**PtSi2SnC2 (Imm2): solving for the strain along [100] under uniaxial stress that yields a given mean nearest-neighbour distance**

Goal of this workflow: a mean nearest-neighbour distance of 1.999 Å (within 0.001 Å) for PtSi2SnC2 (Imm2), reached by adjusting the strain along [100] under uniaxial stress. Each run is a PET-OMat-S calculation in UPET. The set of settings that can be run is fixed to -1, 0, +1 and +2 %.

Our first setting is 0 %, which gives 2.005 Å. So far the value is too high, and stretching a crystal usually moves its atoms apart. That points to -1 % as the next setting, and it gives 1.999 Å. Since the value is within the tolerance, the workflow stops at this point.